Task: pick out, from 12 crystals of space group I-4 that contain oxygen, one with a density of 7.27 g/cm³ (within 0.10 g/cm³). The density comes from PBE runs in VASP 6.6.1, one crystal per run. The known values of mean atomic mass for the candidates are as follows.

```
candidate,mean atomic mass (u)
BaSrHfSnO6,61.8
SrCaWMoO8,44.6
BaSrZrHfO6,59.1
ZrNbSi2O8,30.7
VAlSn2O8,36.9
TaOsP2O8,46.8
Ca2WMoO8,40.7
LaScTa2O8,56.1
Zr2HfTiO8,44.7
InAgW2O8,59.9
Mg4NbInO8,30.9
LaTaSi2O8,42.0
```

For crystals of space group I-4 that contain oxygen, earlier results link mean atomic mass and density. Where the mean atomic mass is higher, the density is mostly higher too. That steers the search.

Our first choice is InAgW2O8. The calculation gives 7.74 g/cm³.

That is too high. So we pick a crystal with a lower mean atomic mass: LaScTa2O8, whose mean atomic mass is 56.1 u. It gives 7.29 g/cm³.

That matches 7.27 g/cm³. The search ends after two runs.